PBEsol calculations in GPAW 26.7.0 are used to identify, among 14 crystals that contain aluminium, a crystal whose band gap equals 1.89 eV within 0.10 eV. One candidate is calculated at a time. Structural relaxation was performed separately, using PBE, before the properties were computed. The table below lists the previously known mean atomic mass of each candidate.

| candidate | structure | mean atomic mass (u) |
|---|---|---|
| Al7Co4Rh | Pmmm | 43.96 |
| BaHfAl2O6 | R32 | 46.58 |
| V6AlIn | Pm-3 | 55.93 |
| AlGa2P3 | C222_1 | 43.23 |
| AlNiCu | I-4m2 | 49.74 |
| AlNiPtAs | Pmn2_1 | 88.92 |
| ScAl2Ga2N5 | P1 | 30.84 |
| LuAl2BiO6 | R3 | 53.39 |
| Al4GaInB2P8 | Pm | 35.12 |
| AlInBN3 | Cm | 32.44 |
| Al3Ga5N8 | Cm | 33.85 |
| AlGa3Sb2As2 | P3m1 | 78.69 |
| SrZrAl2O6 | R32 | 32.88 |
| AlGaInAs3 | Imm2 | 72.72 |

In previous results for crystals that contain aluminium, the mean atomic mass and the band gap tend to move in opposite directions, so a higher mean atomic mass is taken to indicate a smaller band gap when candidates are selected. Calculation of the first candidate, AlGa2P3, gives 1.55 eV. A lower mean atomic mass is sought next because the value is too low, and Al4GaInB2P8, with a mean atomic mass of 35.12 u, gives 0.61 eV. Against the rule of thumb, Al4GaInB2P8 gives a value further from the target. The mean atomic mass is therefore not the only relevant factor, and further candidates are examined. A lower mean atomic mass is sought next because the value is too low, and ScAl2Ga2N5, with a mean atomic mass of 30.84 u, gives 1.84 eV. This result is within the tolerance, so this crystal was identified as the one sought.